This part searches for a value of the pressure that brings the mean nearest-neighbour distance of Ti2V3MoN6 (P3m1) to 2.048 Å. Results within 0.002 Å count as a match. The method is MACE-MPA-0, and the program is MACE. Results can be computed for 0, 5, 10 and 15 GPa, but not for any other setting.

At 0 GPa, the first run gives 2.081 Å.

So far the result is too high. Since pressure usually brings the atoms closer together, the next setting should be 5 GPa. The run with 5 GPa gives 2.068 Å.

A straight line through the last two runs reaches the target at about 12.7 GPa. The nearest available setting is 15 GPa. It gives 2.048 Å.

This value is close enough to 2.048 Å. No further runs are needed.